### Dependence of the shear modulus of Al2SbAs (R3m) on share of Sb replaced by P

At which share of Sb replaced by P does the shear modulus of Al2SbAs (R3m) come to 38.40 GPa, within 0.50 GPa? The question is addressed by calculations with MACE-MPA-0+D3(BJ), carried out in MACE 0.3.16. Because the runs were restricted to 0, 33.3, 66.7 and 100 %, intermediate settings are not considered here.

The first run, at 66.7 %, gives 36.40 GPa. This is below the target, and a single run does not show in which direction to move, so a second run is made at 100 %. It gives 38.14 GPa. Since the target of 38.40 GPa is met within the tolerance, the search stops here.